My goal was a density of 6.681 g/cm³ for ZnHgSeS (P3m1), within 0.020 g/cm³, by adjusting the biaxial strain in the (10-10) plane. I did the calculations in LAMMPS 22 Jul 2025 at the Stillinger-Weber level. Of all the settings, only -3.6, -2.4, -1.2 and 0 % are open to me for runs.

My first run, at 0 %, gave 6.544 g/cm³. The value so far was too low. Since stretching a crystal usually lowers its density, I knew which side to go to, and the next run at -1.2 % gave 6.630 g/cm³. The last two runs, joined by a straight line, point to about -1.9 %. I went with -2.4 %, the closest I could do, which gave 6.718 g/cm³. I ended without a setting that works. -2.4 % and -1.2 % are adjacent settings whose results bracket 6.681 g/cm³, yet both miss the tolerance. -2.4 % comes closest at 6.718 g/cm³, and interpolating linearly puts the target near -1.9 %.